# Finding a match for a given elastic constant C11 in crystals of space group P-6m2

Search among 11 crystals of space group P-6m2 for an elastic constant C11 of 364.71 GPa, tolerance 20.00 GPa. Method: PET-OMat-S in UPET 0.3.1, one candidate per run. Earlier runs already give the mean nearest-neighbour distance for all candidates. See the table.

```
candidate   mean nearest-neighbour distance (Å)
Ti6SeS5                                    2.49
Fe5Ni                                      2.41
Al6CoAu                                    2.49
LiLu2ZnIn2                                 2.91
TaW2N3                                     2.20
Co3Pd                                      2.49
Ta2WCN2                                    2.20
K3In3Bi2                                   3.37
Rb2HfCdTe4                                 2.99
Cr2BiSb                                    2.78
Ta6VSiC4                                   2.29
```

Guide for the choice: among crystals of space group P-6m2, a larger mean nearest-neighbour distance has mostly come with a lower elastic constant C11 in earlier results.

Start: Ti6SeS5, with an elastic constant C11 of 206.91 GPa.

Too low. Next is a crystal with a smaller mean nearest-neighbour distance: TaW2N3, at 2.20 Å. It gives 585.49 GPa.

The last two results, on a straight line, point to a mean nearest-neighbour distance of about 2.37 Å. Fe5Ni (2.41 Å) is nearest and gives 295.81 GPa.

A straight line through the last two results puts the target at a mean nearest-neighbour distance of about 2.36 Å. Of those left, Ta6VSiC4 comes nearest (2.29 Å). It gives 375.67 GPa.

Ta6VSiC4 meets the target with 375.67 GPa. The search took four runs.